Which of the silicon-doped crystals that contain tellurium reaches the target change in volume per atom

The study searches 9 silicon-doped crystals that contain tellurium for one with a change in volume per atom of −0.754 %, within 0.050 %. We compute the change in volume per atom for one candidate after another, using PET-OMat-S+D3(BJ) in UPET 0.3.1. Previous calculations supply the distance to the site's neighbours for each candidate, listed here.

| candidate | crystal structure | defect | mean distance to neighbours (Å) |
|---|---|---|---|
| Sb2TeSe2 | R3m | Si-doped, cell of 35 atoms | 2.8208 |
| BiSbTe3 | R3m | Si-doped, cell of 35 atoms | 3.0108 |
| GaIn3Te2Se2 | P3m1 | Si-doped, cell of 32 atoms | 2.4407 |
| Ga4Te3Se | P3m1 | Si-doped, cell of 32 atoms | 2.5573 |
| Ga4TeSeS2 | P3m1 | Si-doped, cell of 32 atoms | 2.2729 |
| AlGaAg2Te4 | I-4 | Si-doped, cell of 32 atoms | 2.5652 |
| Sb2Te3 | R-3m | Si-doped, cell of 35 atoms | 2.8716 |
| HgTe | zinc blende | Si-doped, cell of 54 atoms | 2.4743 |
| Ga4TeSe2S | P3m1 | Si-doped, cell of 32 atoms | 2.3880 |

Among silicon-doped crystals that contain tellurium, a larger distance to the site's neighbours mostly goes with a smaller change in volume per atom, according to earlier results. The search uses this to pick the next candidate.

We begin with Si-doped HgTe, which gives −1.009 %.

The value falls short, so we move to Si-doped Ga4TeSe2S, with a smaller distance to the site's neighbours of 2.3880 Å. It returns −0.307 %.

A linear estimate from the last two results suggests a distance to the site's neighbours of about 2.4430 Å. Among those left, Si-doped GaIn3Te2Se2 is closest with 2.4407 Å. Its result is −0.921 %.

After three runs, the search ends without a match. The results so far and the search rule place the distance to the site's neighbours of the wanted crystal between 2.3880 Å and 2.4407 Å, yet none of the untried candidates falls in that range. The closest result belongs to Si-doped GaIn3Te2Se2, at −0.921 %.